## Locating a wanted maximum zone-centre phonon frequency without LO shift among crystals of space group R32 that contain lead

To find a maximum zone-centre phonon frequency without LO shift of 132 cm⁻¹, within 8 cm⁻¹, among 12 crystals of space group R32 that contain lead, we evaluate the candidates one at a time with MACE-MPA-0 in MACE 0.3.16.

Each candidate's mean atomic mass is known in advance, as the following table shows.

<table>
<tr><th>candidate</th><th>mean atomic mass (u)</th></tr>
<tr><td>HfAl2PbO6</td><td>54</td></tr>
<tr><td>Sc2PbB2S7</td><td>45</td></tr>
<tr><td>BaAl2PbO6</td><td>49</td></tr>
<tr><td>SnPbBi2O6</td><td>84</td></tr>
<tr><td>ZrPbBi2O6</td><td>81</td></tr>
<tr><td>Sc2ZrPbO6</td><td>48</td></tr>
<tr><td>Sc2SnPbO6</td><td>51</td></tr>
<tr><td>Al2SnPbO6</td><td>48</td></tr>
<tr><td>Ta3Nb3Pb2</td><td>154</td></tr>
<tr><td>ZrAl2PbO6</td><td>45</td></tr>
<tr><td>Y2ZrPbO6</td><td>57</td></tr>
<tr><td>La2ZrPbO6</td><td>67</td></tr>
</table>

The choice follows a trend from earlier results for crystals of space group R32 that contain lead: those with a higher mean atomic mass mostly have a lower maximum zone-centre phonon frequency without LO shift.

We begin with ZrAl2PbO6 and obtain 739 cm⁻¹.

That is too high, so the next candidate has a higher mean atomic mass: Ta3Nb3Pb2, at 154 u. It gives 136 cm⁻¹.

This crystal is the one the search looks for, so the search ends.